## Which pressure gives HfSe2 (P4_2/nmc) the wanted change in volume per atom

Question: at which pressure does the change in volume per atom of HfSe2 (P4_2/nmc) reach −1.864 %, within 0.090 %? Calculations with PBE in VASP answer it. Runs are available only at 0.5, 1, 1.5 and 2 GPa.

Starting at 1 GPa gives −1.233 %. The value is above the target. With one run the direction is not known, so the second run is at 0.5 GPa. Result: −0.629 %. A straight line through the two latest runs meets the target at about 1.52 GPa. At 1.5 GPa, the nearest setting, the run gives −1.817 %. That is close enough to −1.864 %. Search done after three runs.

For reference, the table repeats all runs in the order they were carried out.

```
pressure (GPa)	change in volume (%)
1	-1.233
0.5	-0.629
1.5	-1.817
```